# Finding the biaxial strain in the (001) plane that gives Pb2P2O7 (P2_1/c) a chosen mean nearest-neighbour distance

Which biaxial strain in the (001) plane yields a mean nearest-neighbour distance of 1.6665 Å (within 0.0004 Å) for Pb2P2O7 (P2_1/c)? We answer with PBEsol calculations in VASP 6.6.1. The set of possible settings consists of 0, +1.5, +3 and +4.5 % and nothing in between.

We start at 0 % and obtain 1.6605 Å. The current result is too low. We use the fact that stretching a crystal usually moves its atoms apart and choose +1.5 % as the next setting. This run gives 1.6634 Å.

The last two runs, joined by a straight line, reach the target near +3.1 %. The run at +3 %, the nearest setting, returns 1.6663 Å. This matches the target 1.6665 Å within the tolerance, so no further run is needed. The search uses three runs.